Let me now determine at which biaxial strain in the (100) plane the mean nearest-neighbour distance of Sc3Al2GaN6 (Amm2) equals 2.0127 Å to within 0.0040 Å. I calculate it with PET-OMat-S+D3(BJ), running UPET. For this question I work with the settings -2.4, -1.2, 0, +1.2 and +2.4 % only, because those are the ones at which a run can be done.

I begin at 0 %, which gives 1.9712 Å. The value so far is too low. Since stretching a crystal usually moves its atoms apart, I move to +1.2 %, which gives 1.9929 Å. A linear estimate based on the last two runs points to about +2.3 %. At +2.4 %, the nearest available setting, the result is 2.0143 Å. That is within the tolerance, so I stop here.